Here we search for the biaxial strain in the (0001) plane that gives MoS2 (P6_3/mmc) a band gap of 1.176 eV, within 0.010 eV. Each run is a calculation with G0W0@PBE in ABINIT. Before these calculations, the crystal structures had been relaxed with a different method, rev-vdW-DF2. For this question, the runs are limited to -1.5, 0, +1.5 and +3 %. Other settings cannot be computed here.

The first run, at 0 %, gives 1.239 eV. That is too high, and one run alone does not tell us which way to go, so we make a second run at +3 %. It gives 1.030 eV. A straight line through the last two runs reaches the target at about +0.9 %. The nearest setting available is +1.5 %, and it gives 1.179 eV. Good, that lies within the tolerance of the target value. The search ends here.